At which strain along [11-20] under uniaxial stress does the mean nearest-neighbour distance of SnC (P6_3mc) come to 2.1860 Å, within 0.0004 Å? r2SCAN calculations in VASP were used to find out. Only the settings -1.6, -0.8, 0, +0.8 and +1.6 % were available for runs.

At 0 %, the initial run yielded 2.1850 Å. It was known that stretching a crystal usually moves its atoms apart. As the current value was too low, the search moved to +0.8 %, which gave 2.1860 Å. This satisfied the target value, 2.1860 Å, within the tolerance. The search was stopped after two runs.